**Finding the biaxial strain in the (110) plane that gives Rb3Ca2Cl7 (I4/mmm) a target in-plane stress**

At what biaxial strain in the (110) plane does Rb3Ca2Cl7 (I4/mmm) reach an in-plane stress of 0.31 GPa, within 0.07 GPa? I worked it out with PET-MAD-S 1.6 calculations in UPET. Runs are only possible at -2, -1, +1 and +2 %, so I'll stick to those.

First I tried -2 %. That gives -0.80 GPa.

At this point the value is too low. Since more stretching needs more tensile stress, I moved to +1 %, which gave 0.34 GPa.

That is within the tolerance, so I stopped there.

I'd expect exactly 0.31 GPa at around +0.92 %, interpolating between the runs.